Here 10 crystals of space group R3c are checked one at a time for a minimum direct gap of 2.585 eV, to within 0.200 eV, using HSE06 in VASP 6.6.1. Relaxation of the structures was done separately, with PBEsol. The table below gives the mean atomic mass of each candidate, which is known beforehand.

| candidate | mean atomic mass (u) |
|---|---|
| NaTaO3 | 50.4 |
| ScBiO3 | 60.4 |
| AlBiS3 | 66.4 |
| SrTiO3 | 36.7 |
| YScO3 | 36.4 |
| CrSbO3 | 44.4 |
| ScAlO3 | 24.0 |
| NaTaSe3 | 88.2 |
| ScGaO3 | 32.5 |
| NaTaS3 | 60.0 |

We can use a trend seen before in crystals of space group R3c: a higher mean atomic mass mostly comes with a smaller minimum direct gap. It points to the next candidate. First up is YScO3, with a minimum direct gap of 6.316 eV. That is above the target. A crystal with a higher mean atomic mass should help, so AlBiS3 (66.4 u) is next, giving 2.561 eV. This crystal meets the target, and we stop.